Calculations with r2SCAN in the unnamed plane-wave code were made one candidate at a time to find which of 13 crystals of space group C2/m had a refractive index of 2.19, with a tolerance of 0.03.

Previous calculations supplied the band gap of all candidates, which are set out in the following table.

| candidate | band gap (eV) |
|---|---|
| Sr2Sb2S3O2 | 1.3 |
| ThTi2O6 | 3.4 |
| Y2ScAg3O6 | 2.7 |
| Y2Si2S7 | 1.8 |
| MgV2O6 | 3.0 |
| Sr4TiSnO8 | 3.7 |
| ThCN | 1.7 |
| CrPb2O5 | 1.9 |
| TaZnCdN3 | 1.6 |
| Ca2Mg4Te3S3 | 1.9 |
| Y2Si2O7 | 5.5 |
| Y2Si2Se7 | 0.9 |
| CsTlO | 1.8 |

Among crystals of space group C2/m, a larger band gap had mostly gone with a lower refractive index in earlier results. The choice of candidates followed this trend. The first candidate was Y2Si2O7, whose refractive index came out at 1.75. Since the result was too low, the search moved to Sr4TiSnO8, a crystal with a smaller band gap of 3.7 eV. Its value was 2.00. The value lay below the target. The next candidate therefore had a smaller band gap: MgV2O6, with 3.0 eV, which gave 1.97. Against expectation, the result for MgV2O6 lay further from the target, showing that the band gap was not all that counted. Further candidates followed. Since the result was too low, the search moved to CrPb2O5, a crystal with a smaller band gap of 1.9 eV. Its value was 2.22. With this, the crystal in question had been found, and the search concluded.